The task is to find the biaxial strain in the (0001) plane at which Si3Ge2C5 (P3m1) has a strain normal to the plane of -0.289 %, to within 0.060 %, using calculations with PET-OMat-S in UPET. You are limited to the settings -3, -1.5, +1.5 and +3 %, and no runs can be made at values in between.

We begin with a run at +3 %, which gives -0.557 %. Since the value is too low and a crystal that is stretched in a plane usually gets thinner across it, there is no need to test settings on the other side. The next run, at -1.5 %, produces 0.310 %.

A straight line through the last two runs reaches the target at about +1.6 %. The nearest available setting is +1.5 %, and it gives -0.293 %. This result is within the tolerance, which completes the search.